### Finding the biaxial strain in the (110) plane that gives Sr2ZrSnO6 (I4/m) a target band gap

Which biaxial strain in the (110) plane gives Sr2ZrSnO6 (I4/m) a band gap of 4.00 eV, to within 0.03 eV? Runs with PBEsol in VASP 6.6.1 settle the question. For this task, you pick your runs from -2, -1, 0, +1 and +2 % and from nothing else.

A first calculation at 0 % gives 4.09 eV.
This lies too high. To learn which way the value moves, a second run at +2 % follows, giving 3.81 eV.
The last two runs, joined by a straight line, suggest about +0.6 %. The closest available choice is +1 %, and it yields 3.95 eV.
No setting reaches the target of 4.00 eV. The neighbouring settings 0 % and +1 % give results on either side of it, but neither lies within the tolerance. The closer one is +1 %, with 3.95 eV. A straight line between the two results crosses the target at about +0.6 %.